## Finding a crystal with a wanted Young's modulus among crystals of four elements

Which of 15 crystals of four elements has a Young's modulus of 247.2 GPa, within 10.0 GPa? The Young's modulus is calculated with PET-MAD-S 1.6+D3(BJ) in UPET, one candidate at a time.

The following values of volume per atom for the candidates come from earlier calculations.

```
candidate	structure	volume per atom (Å³)
Hf3SiGe2N8	Pm	13.93
YSc2Al2N5	C2/m	10.71
Mo4TeSe2S5	Pm	19.47
InBPN	P3m1	13.70
BiSb3Te4S2	Cm	30.37
MgZn4Se2S3	R3m	21.11
TaVCdO6	P-1	12.39
In6SbAsP4	Cm	27.12
YGaIn2N4	Cm	15.00
Lu2ScInN4	I-4m2	12.43
Bi4Te2Se3S	C2/m	30.18
YAlGaN3	P3m1	10.57
AlGaIn2Sb4	Cm	31.43
Al2BAsP2	P3m1	18.12
Sc2AlIn3N6	Cm	14.15
```

Among crystals of four elements, a larger volume per atom mostly goes with a lower Young's modulus, according to earlier results. The choice of candidate follows this. First up is InBPN, with a result of 148.4 GPa. Too low, so the search moves to a smaller volume per atom. YAlGaN3, at 10.57 Å³, gives 252.9 GPa. It is therefore the crystal that was sought, and no further candidates need checking.